# Searching crystals that contain scandium for a target elastic constant C33

Here 11 crystals that contain scandium are searched for an elastic constant C33 of 396 GPa, within 10 GPa, with one candidate at a time calculated by PET-OMat-S in UPET 0.3.1.

The formation energy of each candidate is known from earlier calculations and is listed below.

| candidate | structure | formation energy (eV/atom) |
|---|---|---|
| ScAlAs2 | P3m1 | -0.6219 |
| LiScCoH5 | P4/nmm | -0.4084 |
| ScVC2 | R-3m | -0.4820 |
| Sc3Al4GaN8 | R-3m | -1.3083 |
| YSc2In2N5 | I4mm | -0.9813 |
| Sc4GaN5 | R3m | -1.4010 |
| Sc4AlN5 | R-3m | -1.7858 |
| ScIn2N3 | P-3m1 | -0.4648 |
| Sc2AlInN4 | R-3m | -1.1442 |
| LiScC2 | P4/nmm | -0.3446 |
| Sc2Fe17C3 | R-3m | -0.0880 |

For crystals that contain scandium, earlier results indicate that the elastic constant C33 is mostly lower where the formation energy is higher. The search uses this as a guide.

The search starts with LiScCoH5, which gives 81 GPa.

That is too low, so a crystal with a lower formation energy comes next: Sc4AlN5, whose formation energy is -1.7858 eV/atom. It gives 432 GPa.

Since the result is too high, the next candidate has a higher formation energy. This is Sc3Al4GaN8, at -1.3083 eV/atom, and it gives 498 GPa.

For Sc3Al4GaN8, the result moved away from the target, against the rule of thumb, so the formation energy is evidently not all that counts. The search goes on. Next, because the value is too high, comes YSc2In2N5, whose formation energy of -0.9813 eV/atom is higher. Its result is 257 GPa.

Taking a straight line through the last two results, a formation energy of about -1.1699 eV/atom should meet the target. This makes Sc2AlInN4, at -1.1442 eV/atom, the next choice, and it gives 401 GPa.

Since this is within the tolerance of the target value, this crystal is the one that was looked for, found after five runs.